Choice of biaxial strain in the (001) plane for a target density of Si3Ge5Sn2 (Imm2)

The density of Si3Ge5Sn2 (Imm2) should reach 4.683 g/cm³, within 0.009 g/cm³. The biaxial strain in the (001) plane needed for this is found by PET-OMAD-S calculations in UPET 0.3.1. Runs can be made at -2, -1, 0, +1 and +2 % and at no other settings.

At 0 %, the first run yields 4.769 g/cm³. The value so far is too high. Since stretching a crystal usually lowers its density, the next setting is +1 %, which gives 4.722 g/cm³. A linear estimate from the last two runs gives about +1.8 %. The closest setting available is +2 %, which yields 4.681 g/cm³. With the target of 4.683 g/cm³ met within tolerance, no further run is needed. The search took three runs.